Among 13 crystals that contain oxygen, a crystal with a minimum direct gap of 1.1 eV, within 0.1 eV, is sought. Candidates are calculated one after the other with PBEsol in the unnamed code. For each candidate, the formation energy has been determined in earlier calculations. These values are collected in the table below.

```
candidate                  formation energy (eV/atom)
LiCuO (I4/mmm)                                -1.2018
Sn2Bi2O7 (Fd-3m)                              -1.5473
CaZrO3 (cubic perovskite)                     -3.1865
La3NbO7 (Pnma)                                -3.3619
Sr2TiO4 (I4/mmm)                              -3.1589
SrMgO2 (P4/mmm)                               -2.4467
TeO3 (R-3c)                                   -0.8833
ZrHfGe2O8 (C222)                              -2.5204
ZrHfSi2O8 (I-4m2)                             -3.2361
Sr2HfTiO6 (Fm-3m)                             -3.3146
Mg5Zn3O8 (R3m)                                -2.2405
Si3CO8 (P3m1)                                 -2.2430
Cu4SeO (P-43m)                                -0.0927
```

Earlier results for crystals that contain oxygen show that those with a higher formation energy mostly have a smaller minimum direct gap. This trend is used to guide the choice of candidates. A first calculation was made for Sn2Bi2O7, giving 2.9 eV. That is too high, so the next candidate should have a higher formation energy: TeO3, with a formation energy of -0.8833 eV/atom. It gives 1.4 eV. Since the result was too high, Cu4SeO was chosen next for its higher formation energy of -0.0927 eV/atom. A value of 1.1 eV was obtained. The result matches the target, 1.1 eV, and this crystal is accepted. The search is completed after three runs.